Matching a target effective hole mass within a set of crystals of four elements

The task is to find, among 13 crystals of four elements, a crystal with an effective hole mass of 2.217 mₑ within 0.070 mₑ. We calculate one candidate after another with WC, using SIESTA 5.4.2. For the geometry, we rely on a prior relaxation with PBE.

The table below lists the minimum direct gap for each candidate, taken from earlier calculations.

| candidate | structure | minimum direct gap (eV) |
|---|---|---|
| BaPbSeS | R3m | 1.7 |
| ZrHfSn2O8 | C2/m | 1.8 |
| ZrSi2GeO8 | I-4m2 | 1.0 |
| SrLi2Nb2O7 | I4/mmm | 1.9 |
| Cd2SiSnN4 | Pc | 0.6 |
| AlGaInP3 | Cm | 1.5 |
| Ba2SrTi3O9 | P3m1 | 2.6 |
| Zr2HfSiO8 | I-4 | 4.0 |
| Al6InAs6P | Imm2 | 1.2 |
| Al3B3AsP5 | Pmm2 | 0.6 |
| CaCdC2O6 | R-3 | 4.0 |
| Al6GaAs6P | Imm2 | 1.4 |
| Al3In3AsP5 | Pmm2 | 1.3 |

Earlier results show a trend for crystals of four elements. When their minimum direct gap is larger, their effective hole mass is mostly larger as well, so I let this guide the choice. We begin the search with ZrSi2GeO8. Its effective hole mass comes out as 1.940 mₑ. This is below the target, so we pick a crystal with a larger minimum direct gap next: Al6GaAs6P, with a minimum direct gap of 1.4 eV. It gives 0.245 mₑ. Instead of approaching the target, the result for Al6GaAs6P moves away from it. So the minimum direct gap is only part of the picture, and we carry on. Because the result is too low, we move to a larger minimum direct gap and choose Zr2HfSiO8 (4.0 eV). Its result is 2.173 mₑ. The result falls within the tolerance, so this is the crystal the search is after.